Which of 14 crystals that contain ruthenium has a bulk modulus of 77 GPa, within 6 GPa, is determined by calculating the bulk modulus for one candidate at a time with MACE-MPA-0 in MACE. Listed below is the mean nearest-neighbour distance of every candidate, as known from earlier calculations.

```
candidate      structure  mean nearest-neighbour distance (Å)
Ru2SiGe           Pmc2_1                               2.4769
Al8Cu3Ru            C222                               2.5469
AlRu               P2_13                               2.4848
TaNbMn2Ru4          R-3m                               2.6811
Sr2NbRuO6           C2/m                               2.1284
Zr2Ru2AsP            P-6                               2.5685
Ru5Si3Ge2           P2/m                               2.5451
Al6NiPt2Ru3         Cmmm                               2.5707
KHf2RuO6            C2/m                               2.0596
La2Fe3Ru3Si4        P2/m                               2.5217
RuMo3              Fm-3m                               2.7021
LaYRu4P4            C2/m                               2.5123
TiNbCoRu            Imma                               2.6732
Ni2PtRuSi2Ge2         Pm                               2.3965
```

Earlier results for crystals that contain ruthenium show that those with a larger mean nearest-neighbour distance mostly have a higher bulk modulus. For crystals that contain ruthenium, this is used to guide the choice.

The search starts with Ru5Si3Ge2, which gives 291 GPa.

With the result too high, KHf2RuO6 is calculated next, as its mean nearest-neighbour distance of 2.0596 Å is smaller. The value obtained is 74 GPa.

This is the crystal that was looked for. The search is concluded after two runs.